### Finding the right share of Sn replaced by Ge for a target lattice parameter c of Si5Sn3 (Cm)

We want to find the share of Sn replaced by Ge at which Si5Sn3 (Cm) has a lattice parameter c of 7.00 Å, to within 0.02 Å. The calculations use PET-OMAD-S in UPET. Keep in mind that the runs are limited to 0, 33.3, 66.7, 83.3 and 100 %.

The first run, at 83.3 %, gives 6.81 Å. Too low so far. A second run at 66.7 %, to learn the direction, gives 6.88 Å. The last two runs, joined by a straight line, point to roughly 38 %. We take 33.3 %, the nearest option, which gives 7.01 Å. That meets the target, so we stop after three runs.